At which share of Pt replaced by Au does the density of Pt (fcc) reach 20.35 g/cm³? A deviation of 0.10 g/cm³ is allowed. The runs use PBEsol in VASP 6.6.1. The settings at which a calculation may be performed are restricted to 0, 25, 50, 75 and 100 %.

A first calculation at 25 % gives 20.99 g/cm³. The value is above the target. The direction is not yet known. A second run at 75 % gives 19.81 g/cm³. A linear estimate puts the target near 52 %. The nearest setting available is 50 %. There the result is 20.42 g/cm³. This is within the tolerance. The search ends here.

Here are all the runs described above. They are listed in the order they were made.

```
share replaced (%)  density (g/cm³)
25                            20.99
75                            19.81
50                            20.42
```